Using PBEsol in VASP, we search 12 crystals that contain germanium for one with a Young's modulus of 86 GPa, allowing a deviation of 10 GPa. Candidates are calculated one at a time.

From earlier calculations, the candidates have the following values of volume per atom.

\begin{tabular}{lr}
\hline
candidate & volume per atom (Å³) \\
\hline
BaPd2GeP (P4mm) & 19.684 \\
Si2GeSnO8 (Cmm2) & 9.268 \\
Zr3GeO8 (P-43m) & 10.727 \\
Mg3ZnSiGeO8 (P3m1) & 10.739 \\
Si3Ge (P-4m2) & 20.640 \\
ScNbSiGeO8 (I-4m2) & 10.796 \\
Cd2SiGeO6 (R3) & 10.909 \\
Ru2SiGe (P4/mmm) & 12.923 \\
ZnGeAsP (P3m1) & 21.200 \\
SiGe3C4 (P-43m) & 11.480 \\
WGeO4 (I4\_1md) & 10.791 \\
SiGeSn2O8 (C2) & 15.767 \\
\hline
\end{tabular}

In earlier results for crystals that contain germanium, the volume per atom and the Young's modulus mostly move in opposite directions, so a larger volume per atom points to a lower Young's modulus. This guides the choice. We begin with SiGe3C4. Its Young's modulus comes out as 376 GPa. The value lies above the target. We therefore choose a crystal with a larger volume per atom, namely ZnGeAsP (21.200 Å³), which gives 89 GPa. Since this is close enough to 86 GPa, we have found the crystal and stop here after two runs.